**Finding a target bulk modulus among crystals of space group I4/mmm**

The question is which of 11 crystals of space group I4/mmm comes within 8.0 GPa of a bulk modulus of 141.0 GPa. Calculations with MACE-MPA-0+D3(BJ) in MACE check one candidate at a time.

Earlier calculations give the mean nearest-neighbour distance of each candidate:

<table>
<tr><th>candidate</th><th>mean nearest-neighbour distance (Å)</th></tr>
<tr><td>C</td><td>1.5213</td></tr>
<tr><td>Sc2Al2InN5</td><td>2.0149</td></tr>
<tr><td>Cs2Pb2Br5Cl</td><td>3.1665</td></tr>
<tr><td>La2ZnO4</td><td>2.1378</td></tr>
<tr><td>Cs2Pb2BrCl5</td><td>3.0892</td></tr>
<tr><td>Ba4ZrTiSn2O12</td><td>2.2154</td></tr>
<tr><td>Ba4Hf2TiSnO12</td><td>2.2072</td></tr>
<tr><td>Ge</td><td>2.4555</td></tr>
<tr><td>Ba4HfSnPb2O12</td><td>2.2693</td></tr>
<tr><td>Mg4ZnO5</td><td>2.1025</td></tr>
<tr><td>Li2PtH4</td><td>1.8115</td></tr>
</table>

In crystals of space group I4/mmm, a larger mean nearest-neighbour distance usually comes with a lower bulk modulus, according to earlier results. The search relies on this. We start with Ba4HfSnPb2O12. Its bulk modulus comes out as 126.8 GPa. The result stays under the target. The next candidate, Ba4Hf2TiSnO12, has a smaller mean nearest-neighbour distance (2.2072 Å) and gives 158.9 GPa. Since the value is too high, we choose Ba4ZrTiSn2O12, whose mean nearest-neighbour distance is larger at 2.2154 Å. Its result is 147.3 GPa. The result matches the target of 141.0 GPa within the tolerance. This is the crystal the search looks for.